The question was at which biaxial strain in the (001) plane the in-plane stress of GeO2 (rutile) reached -5.3 GPa, within 0.9 GPa. It was answered with PBE calculations in CP2K 2026.2. Runs were available for -3, -1.5, +1.5 and +3 %, and only for these.

The run at +1.5 % came first and yielded 3.9 GPa. It is known that more stretching needs more tensile stress. With the value too high, -3 % was chosen next and gave -10.5 GPa. From the last two runs, a linear estimate placed the target near -1.4 %. Since -1.5 % was the closest available setting, it was used, giving -4.8 GPa. This lay close enough to -5.3 GPa, and the search was ended after three runs.

The table below lists each run described above, in chronological order.

```
strain (%)	in-plane stress (GPa)
1.5	3.9
-3	-10.5
-1.5	-4.8
```